**Share of Sn replaced by Nb required for a target mean nearest-neighbour distance in SnS2 (single layer)**

This section determines the share of Sn replaced by Nb for which SnS2 (single layer) has a mean nearest-neighbour distance of 2.580 Å, with a tolerance of 0.005 Å. The calculations were done with UPET 0.3.1 at the PET-MAD-S 1.6 level. Only the settings 0, 25, 50, 75 and 100 % can be run.

A first calculation at 25 % yields 2.531 Å.
The value is too low, and the direction of change is not yet known, so a second run is made at 50 %, giving 2.500 Å.
Reversing the direction, a run at 0 % gives 2.577 Å.
The result is within the tolerance, so no further runs are needed. Total: three runs.